### Screening crystals of space group I-4m2 for a target elastic constant C13

Among 12 crystals of space group I-4m2, I look for one whose elastic constant C13 is 50 GPa within 1 GPa. Each candidate gets its own PBEsol calculation in GPAW.

For each candidate, the mean nearest-neighbour distance from earlier calculations is:

<table>
<tr><th>candidate</th><th>mean nearest-neighbour distance (Å)</th></tr>
<tr><td>Zn2CdTe2Se</td><td>2.58</td></tr>
<tr><td>Hg3TeS2</td><td>2.61</td></tr>
<tr><td>AlGa2Bi3</td><td>2.74</td></tr>
<tr><td>KLiMnS2</td><td>2.61</td></tr>
<tr><td>In3SbAs2</td><td>2.67</td></tr>
<tr><td>AlGa2Sb3</td><td>2.65</td></tr>
<tr><td>MgHg2SeS2</td><td>2.52</td></tr>
<tr><td>Al3SbAs2</td><td>2.51</td></tr>
<tr><td>SiO2</td><td>1.63</td></tr>
<tr><td>Al3As2N</td><td>2.22</td></tr>
<tr><td>AlGa2As3</td><td>2.46</td></tr>
<tr><td>BeCd2Se3</td><td>2.45</td></tr>
</table>

The choice follows what earlier results show for crystals of space group I-4m2, namely that the elastic constant C13 tends to fall as the mean nearest-neighbour distance rises.

The first candidate is AlGa2Bi3, with an elastic constant C13 of 33 GPa.

The result is below the target. Next is BeCd2Se3, with a smaller mean nearest-neighbour distance of 2.45 Å, which gives 52 GPa.

Drawing a straight line through the last two points, I expect the target near a mean nearest-neighbour distance of 2.48 Å. I take AlGa2As3, at 2.46 Å the nearest one left, and get 52 GPa.

Above the target. A crystal with a larger mean nearest-neighbour distance comes next, Al3SbAs2 with 2.51 Å, giving 49 GPa.

With this crystal the search is complete after four runs.